The task is to find, among 9 films that contain oxygen, a crystal whose ionisation energy is 3.924 eV, with a tolerance of 0.100 eV. Each candidate is calculated in turn using r2SCAN in VASP 6.6.1. Each candidate's mean nearest-neighbour distance, known from earlier work of this kind, is given in the table that follows.

```json
[
  {"candidate": "Na3In2CoO6(010)", "crystal structure": "C2/m", "film": "4.7 Å", "mean nearest-neighbour distance (Å)": 2.069},
  {"candidate": "LiScO2(001)", "crystal structure": "P4_12_12", "film": "6.6 Å", "mean nearest-neighbour distance (Å)": 1.909},
  {"candidate": "ScOF(010)", "crystal structure": "P2_1/c", "film": "5.1 Å", "mean nearest-neighbour distance (Å)": 1.961},
  {"candidate": "HfO2(100)", "crystal structure": "I4_1/amd", "film": "6.0 Å", "mean nearest-neighbour distance (Å)": 1.976},
  {"candidate": "TiSiO4(010)", "crystal structure": "Cmmm", "film": "9.4 Å", "mean nearest-neighbour distance (Å)": 1.817},
  {"candidate": "PbO2(001)", "crystal structure": "rutile", "film": "5.1 Å", "mean nearest-neighbour distance (Å)": 2.044},
  {"candidate": "ZnSnO3(0001)", "crystal structure": "R-3", "film": "4.7 Å", "mean nearest-neighbour distance (Å)": 1.930},
  {"candidate": "NaReO4(001)", "crystal structure": "I4_1/a", "film": "5.8 Å", "mean nearest-neighbour distance (Å)": 1.856},
  {"candidate": "TaNO(100)", "crystal structure": "P2_1/c", "film": "4.9 Å", "mean nearest-neighbour distance (Å)": 1.954}
]
```

Since earlier results for films that contain oxygen show the ionisation energy mostly to be lower when the mean nearest-neighbour distance is larger, the candidates are chosen with this in mind. First, ZnSnO3(0001) is calculated, giving 6.852 eV. As the result lies above the target, the next choice is PbO2(001), with a larger mean nearest-neighbour distance of 2.044 Å. It gives 6.608 eV. Since the value exceeds the target, the next candidate should have a larger mean nearest-neighbour distance. This is Na3In2CoO6(010), at 2.069 Å, which yields 3.870 eV. This crystal is therefore the one we were looking for, and no further candidates need checking.